The question was at which pressure the volume per atom of SrCaTiSnO6 (Pmmm) reached 11.660 Å³, within 0.030 Å³. I answered it with calculations using PET-OMAD-S+D3(BJ) in UPET 0.3.1. The set of settings open to calculation was 0, 2.5, 5, 7.5 and 10 GPa, and nothing else.

The first run, at 0 GPa, gave 12.143 Å³. Since pressure lowers the volume per atom and the current value was too high, the next run went to 2.5 GPa. That run gave 11.976 Å³. A linear estimate from the previous two points gave about 7.2 GPa. I ran the nearest available setting, 7.5 GPa, which gave 11.676 Å³. Since that was close enough to 11.660 Å³, no further runs were needed.